The task is to find, among 8 crystals that contain arsenic, a crystal with a density of states near the Fermi level of 0.38 states/eV per atom give or take 0.01 states/eV per atom. We work through the candidates one by one, using PBE+D4 in CP2K 2026.2. The atomic positions and cell shapes were relaxed in advance, using PBEsol. The table below lists the mean atomic mass of each candidate, which is already known.

```
candidate	structure	mean atomic mass (u)
Mg4As2S	P4/mmm	40
Mg4As2Se	P4/mmm	47
GaIn2As2N	Imm2	77
Mg4As2Te	P4/mmm	54
LiCuAsCl	Pmmn	45
In2AsN	P3m1	80
GaIn2AsN2	Imm2	67
GaInAsN	Pm	68
```

We can use what earlier results tell us about crystals that contain arsenic. In these, the ones with a higher mean atomic mass mostly have a lower density of states near the Fermi level, and this steers the search.

1. The search opens with GaInAsN, whose calculated density of states near the Fermi level is 0.10 states/eV per atom.
2. The value lies below the target, so we turn to Mg4As2S, whose mean atomic mass of 40 u is lower. It comes out at 0.38 states/eV per atom.

That makes this crystal the one we wanted, and the search is done.